## Finding a crystal with a required electron affinity among films with (11-20) faces

We wish to identify which of 10 films with (11-20) faces comes within 0.040 eV of an electron affinity of 4.246 eV. Each candidate is calculated separately in Quantum ESPRESSO with PBEsol. We start from earlier calculations, which provide the band gap of each candidate. The following table summarizes them.

| candidate | crystal structure | film | band gap (eV) |
|---|---|---|---|
| MgSe(11-20) | wurtzite | 6.3 Å | 2.829 |
| Al3Ga2SbAs4(11-20) | R3m | 8.2 Å | 0.849 |
| MgZnTe2(11-20) | R3m | 8.8 Å | 2.092 |
| SiGe3Sn2(11-20) | P3m1 | 4.2 Å, H-capped | 1.691 |
| AlAs(11-20) | wurtzite | 10.0 Å | 1.490 |
| Mg3Te2S(11-20) | P3m1 | 4.4 Å | 2.652 |
| AlGaIn2N4(11-20) | R3m | 5.0 Å | 0.537 |
| Al2GaInN4(11-20) | P3m1 | 4.8 Å | 1.070 |
| GaIn2P3(11-20) | P3m1 | 10.1 Å | 0.998 |
| Al2Ga3SbAs4(11-20) | R3m | 8.2 Å | 0.846 |

Within films with (11-20) faces, earlier results show that the electron affinity is mostly smaller when the band gap is larger. This observation guides the choice that follows. A first calculation is made for AlGaIn2N4(11-20). The result is 4.524 eV. This is too high, so we next choose a crystal with a larger band gap: GaIn2P3(11-20), whose band gap is 0.998 eV. It gives 4.234 eV. With this result we have found the crystal we were looking for, and no further candidates need to be examined.